Using VASP with PBEsol, I searched for the strain along [0001] under uniaxial stress at which the transverse strain of Fe2Co3Pt (P-3m1) comes to -0.23 %, within 0.05 %. The runs are limited to the following settings: -2.4, -1.2, +1.2 and +2.4 %.

Starting point -2.4 %, result 0.52 %. A crystal that is stretched in one direction usually shrinks across it. Given that the value is too high, +1.2 % is the sensible next setting, and it gives -0.25 %. Close enough to the target of -0.23 %. Done after two runs.